### Determination of the biaxial strain in the (010) plane at which Ni3Sn2Bi2 (Cm) attains a prescribed mean nearest-neighbour distance

It is asked at which biaxial strain in the (010) plane the mean nearest-neighbour distance of Ni3Sn2Bi2 (Cm) reaches 2.605 Å, within 0.001 Å. The question is answered by calculations with PBEsol in VASP 6.6.1. The settings open to calculation are restricted to -3, -2, -1 and 0 %.

A first calculation is made at 0 %, giving 2.620 Å. The value obtained so far is too high. Since stretching a crystal usually moves its atoms apart, the next run is made at -1 %, which gives 2.616 Å. If the last two runs are joined by a straight line, the target is reached at about -3.8 %. The nearest setting that can be used is -3 %, where the value is 2.591 Å. A straight line through the last two runs reaches the target at about -1.9 %. The nearest available setting is -2 %, which gives 2.605 Å. With this result the target of 2.605 Å is reached within the tolerance, and the search is ended.